The question here is at which pressure the lattice parameter c of Ti3Al2Mo3C4 (P-3m1) reaches 18.206 Å, within 0.020 Å. Calculations with PET-OMat-S in UPET answer it. Keep in mind that we can only run the calculations at 0, 4, 8 and 12 GPa, so the answer has to be one of those settings.

I started at 0 GPa, which gives 18.539 Å. The current result is too high, and pressure usually shortens the lattice parameters. Putting those two together, the next setting to try was 4 GPa. It gave 18.420 Å.

A linear estimate from the last two runs suggests 11.2 GPa. I ran the nearest available setting, 12 GPa, and got 18.217 Å. This is close enough to the target of 18.206 Å, and the search ends after three runs.